Target: mean nearest-neighbour distance of Zr2Hf2Se3S5 (single layer) equal to 2.68 Å, tolerance 0.01 Å. Variable: share of S replaced by Te. Method: SevenNet-l3i5. Program: SevenNet 0.13.0. Runs are available only at the following settings: 0, 20, 60, 80 and 100 %.

Starting at 20 %, the result is 2.62 Å. Result too low. To establish the direction, the next run is at 80 %: 2.72 Å.

Assuming a linear dependence between the last two runs gives 56 %. The closest setting available, 60 %, yields 2.68 Å. The tolerance is met. No further runs are made.